### Search for a target formation energy among crystals that contain silver

The formation energy of 13 crystals that contain silver is calculated one candidate after another with PET-MAD-S 1.6 in UPET, until one is within 0.10 eV/atom of -1.13 eV/atom. The table lists the mean atomic mass of the candidates, which is already available.

```json
[
  {"candidate": "GaAgTe2", "structure": "P3m1", "mean atomic mass (u)": 108},
  {"candidate": "InAgSe2", "structure": "R3m", "mean atomic mass (u)": 95},
  {"candidate": "Na2ScAgF6", "structure": "Fm-3m", "mean atomic mass (u)": 31},
  {"candidate": "MgAgSb", "structure": "half-Heusler", "mean atomic mass (u)": 85},
  {"candidate": "InCuAg", "structure": "P-6m2", "mean atomic mass (u)": 95},
  {"candidate": "Li4AgF5", "structure": "R-3m", "mean atomic mass (u)": 23},
  {"candidate": "Li3AgSe2", "structure": "R-3m", "mean atomic mass (u)": 48},
  {"candidate": "ScAgSe2", "structure": "I-42d", "mean atomic mass (u)": 78},
  {"candidate": "Li2CuAgF4", "structure": "P-6m2", "mean atomic mass (u)": 33},
  {"candidate": "Mg2GaAgS4", "structure": "I-42m", "mean atomic mass (u)": 44},
  {"candidate": "LiAlAg2", "structure": "Heusler", "mean atomic mass (u)": 62},
  {"candidate": "AgSbS", "structure": "Pnma", "mean atomic mass (u)": 87},
  {"candidate": "InAg2Sn", "structure": "P-6m2", "mean atomic mass (u)": 112}
]
```

For crystals that contain silver, earlier results indicate that the formation energy is mostly higher when the mean atomic mass is higher. This rule guided the next choice.

Starting with MgAgSb, the calculated formation energy is -0.26 eV/atom. The value is above the target, and LiAlAg2, with a lower mean atomic mass of 62 u, is tried next. It gives -0.22 eV/atom. The value for LiAlAg2 is further from the target than expected from its mean atomic mass, which shows that mean atomic mass is not all that counts. Because the result is too high, Li2CuAgF4 is calculated next, as its mean atomic mass of 33 u is lower. It gives -2.14 eV/atom. A straight line through the last two results puts the target at a mean atomic mass of about 48 u. Of the candidates left, Li3AgSe2 comes nearest, with 48 u, and it gives -0.88 eV/atom. A straight line through the last two results puts the target at a mean atomic mass of about 45 u. Of the crystals left, Mg2GaAgS4 comes nearest, at 44 u, and gives -1.17 eV/atom. The result matches the target of -1.13 eV/atom, so this is the crystal sought. The search took five runs.